For H7C11N (P2_1/c), we searched for the pressure yielding a lattice parameter c of 15.0214 Å within 0.0400 Å, with each run calculated at the HSE06+D3 level in VASP. Runs can be carried out only at 0, 1, 2 and 4 GPa, with no intermediate settings.

We began at 0 GPa, which yields 15.2343 Å. It is known that pressure usually shortens the lattice parameters. As the value reached so far is too high, the search moves to the side this points to, where 1 GPa gives 14.9955 Å. The value is within the tolerance, which ends the search.